Searching crystals that contain silicon for a given effective electron mass

The question is which of 14 crystals that contain silicon reaches an effective electron mass of 0.89 mₑ, give or take 0.04 mₑ. Each candidate gets its own PBE calculation in GPAW 26.7.0. For the structures, we started from ones relaxed with r2SCAN.

Here is the band gap of each candidate, from earlier calculations:

<table>
<tr><th>candidate</th><th>band gap (eV)</th></tr>
<tr><td>SiGeSnN4 (P2_1/m)</td><td>1.78</td></tr>
<tr><td>Si3CO8 (P3)</td><td>6.34</td></tr>
<tr><td>ZrSi2GeO8 (C2/m)</td><td>3.03</td></tr>
<tr><td>Si3SnO8 (P3)</td><td>3.61</td></tr>
<tr><td>YZn2InSi2N6 (P1)</td><td>1.89</td></tr>
<tr><td>SnSiO4 (Pmma)</td><td>2.28</td></tr>
<tr><td>Li2HgSiTe4 (I-42m)</td><td>0.90</td></tr>
<tr><td>Si3Ge3N8 (Cc)</td><td>3.50</td></tr>
<tr><td>SiS2O6 (P2_1/c)</td><td>5.40</td></tr>
<tr><td>ZnInSiN3 (Cc)</td><td>1.60</td></tr>
<tr><td>SiGeO4 (P1)</td><td>4.56</td></tr>
<tr><td>HfSi2C3 (P3m1)</td><td>0.58</td></tr>
<tr><td>TiSiSnO6 (P1)</td><td>3.51</td></tr>
<tr><td>LuYSi2O7 (C2)</td><td>4.86</td></tr>
</table>

Earlier results for crystals that contain silicon show that those with a larger band gap mostly have a larger effective electron mass. We can use that to guide the choice.

1. We start with SiGeSnN4, and its effective electron mass comes out at 0.28 mₑ.
2. Too low. Next is ZrSi2GeO8, whose band gap is larger at 3.03 eV, and it gives 0.90 mₑ.

That matches the target of 0.89 mₑ within the tolerance, so this crystal is the one we wanted.